We have 12 point defects in crystals that contain carbon. We want one with a defect formation energy of 1.9 eV, give or take 0.2 eV. Each candidate is calculated in turn with PET-MAD-S 1.6 in UPET 0.3.1.

For each candidate, earlier calculations provide the outward shift of the neighbours. These values are collected below.

```
candidate   crystal structure                                            defect  mean outward shift of neighbours (Å)
GeSn3C2                 I-4m2        Sn vacancy (2-fold site), cell of 29 atoms                                -0.527
Hf4TiCN4                  R3m   C-on-N antisite (site 3 of 4), cell of 30 atoms                                -0.025
Ti2CN                    R-3m                 N-on-C antisite, cell of 28 atoms                                 0.014
NbSi3C4                  P3m1        Si vacancy (site 3 of 3), cell of 31 atoms                                 0.275
SnGeSiC                  P3m1                      Sn vacancy, cell of 35 atoms                                 0.337
TiTa3Nb2C3                 Cm        Ta vacancy (site 3 of 3), cell of 26 atoms                                 0.084
Si6GeSnC6                 R3m        Si vacancy (site 3 of 6), cell of 41 atoms                                 0.418
Si4SnC5                 I-4m2  Si-on-C antisite (site 2 of 3), cell of 50 atoms                                 0.256
HfTa2Mo2C5               C2/m                      Ta vacancy, cell of 29 atoms                                 0.039
ZrTaC2                   R-3m                      Zr vacancy, cell of 27 atoms                                 0.052
W2C                     P-31m                       W vacancy, cell of 26 atoms                                -0.067
WMoC2                    Pmm2                       W vacancy, cell of 31 atoms                                 0.070
```

Earlier results for point defects in crystals that contain carbon show a trend. Those with a larger outward shift of the neighbours mostly have a higher defect formation energy. We use this to guide the choice.

The search begins with the Sn vacancy in SnGeSiC, which gives 3.9 eV. The last result is too high. So the next candidate has a smaller outward shift of the neighbours: the Ta vacancy in TiTa3Nb2C3, at 0.084 Å. It gives 4.6 eV. The result for the Ta vacancy in TiTa3Nb2C3 moved away from the target, against the rule of thumb. So the outward shift of the neighbours is not all that counts. The search continues. We are above the target. We pick a crystal with a smaller outward shift of the neighbours. That is the W vacancy in W2C, with -0.067 Å, and it gives 2.0 eV. This crystal is the one sought. The search took three runs.